Among 11 crystals that contain lead, the aim was an effective hole mass of 1.61 mₑ to within 0.05 mₑ. Each candidate was calculated in turn with PBEsol in GPAW.

Earlier calculations had given the minimum direct gap for every candidate, as listed below.

| candidate | minimum direct gap (eV) |
|---|---|
| YInPb2Se5 (Cmc2_1) | 1.3 |
| TlPbI2Br (P2_1/m) | 1.6 |
| ZrSnPb2O6 (R3m) | 2.9 |
| CdPb2S3 (Immm) | 1.1 |
| BaHf2PbO6 (Amm2) | 3.9 |
| Mg2PbSe3 (P-3m1) | 1.2 |
| PbCl2 (Pnma) | 3.9 |
| Cs2SnPbI6 (P4/m) | 0.7 |
| Cs2Pb2Br3Cl3 (P4mm) | 1.8 |
| Nb2SnPb3O9 (P-3m1) | 1.5 |
| HfTi2Pb3O9 (P4mm) | 2.0 |

We relied on a trend seen earlier for crystals that contain lead, where those with a larger minimum direct gap mostly also had a larger effective hole mass. The first candidate was Cs2Pb2Br3Cl3, with an effective hole mass of 0.32 mₑ. This was too low, so the next candidate had a larger minimum direct gap: ZrSnPb2O6, at 2.9 eV. It gave 0.86 mₑ. The value fell short of the target, so we moved to a larger minimum direct gap and took BaHf2PbO6 (3.9 eV), which gave 1.58 mₑ. This crystal was the one sought, which ended the search.